Using PBEsol in VASP, we look for the biaxial strain in the (100) plane that brings the density of Sc2AlInN4 (I-4m2) to 5.501 g/cm³, with a tolerance of 0.008 g/cm³. The available settings are limited to -0.8, 0, +0.8 and +1.6 %.

The first run, at 0 %, gives 5.448 g/cm³.
Our current value is too low, and stretching a crystal usually lowers its density. The search therefore moves to -0.8 %, which gives 5.500 g/cm³.
The result is close enough to the target, so we are done after two runs.